### Screening crystals of space group R32 for a target formation energy

The task is to find, among 12 crystals of space group R32, a crystal whose formation energy is -0.44 eV/atom within 0.08 eV/atom. Each candidate is calculated in turn with MACE-MPA-0, using MACE. From earlier calculations, the mean nearest-neighbour distance of each candidate is already known, as listed below.

```
candidate   mean nearest-neighbour distance (Å)
YSc2TiO6                                 2.0180
KLiNb2Se6                                2.6373
LaAl2BO6                                 1.7157
AlIn3O6                                  2.0299
AlInS3                                   2.4684
Ga3InB4O12                               1.5154
Sc2PbB2S7                                2.0393
MgNbAl2O6                                1.9139
MgSnO3                                   2.0605
LaLuGa2O6                                2.0477
LaIn3B4O12                               1.5525
Ta3C2N                                   2.2521
```

For crystals of space group R32, earlier results indicate that the formation energy is mostly higher where the mean nearest-neighbour distance is larger. We let this steer the search.

Starting with Sc2PbB2S7, the calculation gives -0.86 eV/atom.

The result is below the target. The next candidate should have a larger mean nearest-neighbour distance, and Ta3C2N, at 2.2521 Å, gives -0.50 eV/atom.

That matches the target of -0.44 eV/atom, so this crystal is the one sought.